We look among 10 crystals with the half-Heusler structure for a density of states near the Fermi level of 0.65 states/eV per atom, within 0.02 states/eV per atom. The density of states near the Fermi level is computed for a single candidate at a time, using revTPSS in VASP 6.6.1. The volume per atom of every candidate is already known from earlier calculations. Here they are.

| candidate | volume per atom (Å³) |
|---|---|
| MgPdSb | 20.6 |
| CdAgSb | 23.6 |
| CoPtSi | 13.5 |
| MnCoTe | 16.0 |
| MgAgSb | 22.8 |
| LiAlGe | 17.8 |
| NbNiSi | 14.8 |
| MgPtSb | 20.6 |
| MnCoS | 13.0 |
| MgNiSb | 18.1 |

Earlier results give a useful hint, at least for crystals with the half-Heusler structure. The volumes per atom and densities of states near the Fermi level mostly move in opposite directions. So a candidate with a larger volume per atom likely has a lower density of states near the Fermi level.

1. For MgPtSb, the first candidate, the density of states near the Fermi level is 0.41 states/eV per atom.
2. To bring the value up, we need a smaller volume per atom. MnCoTe has 16.0 Å³ and gives 0.40 states/eV per atom.
3. The result for MnCoTe moved away from the target, against the rule of thumb. So the volume per atom is not all that counts. The search goes on. To bring the value up, we need a smaller volume per atom. MnCoS has 13.0 Å³ and gives 0.65 states/eV per atom.

This is the crystal the search was looking for.